Which of these 13 crystals of space group P3m1 that contain tin has a bulk modulus of 102 GPa, within 3 GPa? We find out by calculating bulk modulus for one candidate after another with PBEsol in the unnamed code. The table below collects the volume per atom of the candidates, as found in earlier calculations.

| candidate | volume per atom (Å³) |
|---|---|
| Sn3TeSeS | 26.8 |
| Sn2PbSe2S | 26.1 |
| Si2Ge3Sn | 23.6 |
| Si5SnC6 | 11.2 |
| AgAuPdSn2 | 20.1 |
| Sn6Te2Se3S | 27.3 |
| SiGe3Sn2 | 26.0 |
| InNiAuSn | 19.2 |
| GeSn2C | 21.7 |
| AgAuPd2Sn | 18.4 |
| NiAuSnSb | 19.5 |
| InAuPd2Sn | 18.9 |
| Si5Sn | 22.2 |

Earlier results for crystals of space group P3m1 that contain tin show that those with a larger volume per atom mostly have a lower bulk modulus. We can use that to guide the choice.

Our first calculation is for InNiAuSn, and it gives 109 GPa. The value being too high, the search turns to AgAuPdSn2, which has a larger volume per atom (20.1 Å³). Its calculated value is 103 GPa. That's within the tolerance of the target, so we have found our crystal.